# Searching among crystals that contain cobalt for a target shear modulus

Among 13 crystals that contain cobalt, we look for a shear modulus of 95.9 GPa, within 3.0 GPa. The shear modulus of each candidate is calculated in turn, with PET-OMat-S in UPET.

Earlier calculations provide the volume per atom for all candidates, listed here.

| candidate | volume per atom (Å³) |
|---|---|
| MnCo2Ni4Pd (Pmm2) | 11.62 |
| Fe2CoPt (Pmm2) | 12.68 |
| Al2In2CoAu (R-3m) | 19.96 |
| CoAuSn8 (C222) | 24.50 |
| MnGaCo2 (Heusler) | 11.52 |
| MnFeCoNi5 (Pmm2) | 11.13 |
| Zn8Co5 (I-43m) | 12.79 |
| CrGaCo2 (Heusler) | 11.71 |
| CoNi3 (R-3m) | 10.77 |
| CoNi2Cu2 (R-3m) | 11.15 |
| Li2HfCoP2 (P-4m2) | 16.11 |
| Co2AsP (P-6m2) | 12.92 |
| TiCo4W (Pmma) | 12.10 |

Among crystals that contain cobalt, a larger volume per atom has mostly gone with a lower shear modulus in earlier results. This tells us where to look first.

For Li2HfCoP2, our first candidate, the calculation gives 29.5 GPa.

To bring the result up, we pick a crystal with a smaller volume per atom, namely CoNi3 at 10.77 Å³. The calculation gives 97.1 GPa.

This crystal meets the target of 95.9 GPa within the tolerance, so it is the one we were looking for. The search took two runs.